**Tuning the volume per atom of TiO2 (Pbcn) by strain along [010] under uniaxial stress**

For TiO2 (Pbcn), we look for the strain along [010] under uniaxial stress that brings the volume per atom to 10.457 Å³, allowing a tolerance of 0.007 Å³. Each run is a calculation with PBE in VASP 6.6.1. It is worth stating the constraint explicitly: the only settings available for runs are -3, -2, -1 and 0 %.

Starting at 0 %, we find 10.498 Å³. The value so far is too high. Since stretching a crystal usually gives it more volume, the next setting should lie on the side this indicates, and so we take −1 %, which gives 10.454 Å³.

That meets the tolerance, and we can stop after two runs. An interpolation between the runs places exactly 10.457 Å³ at roughly −0.93 %.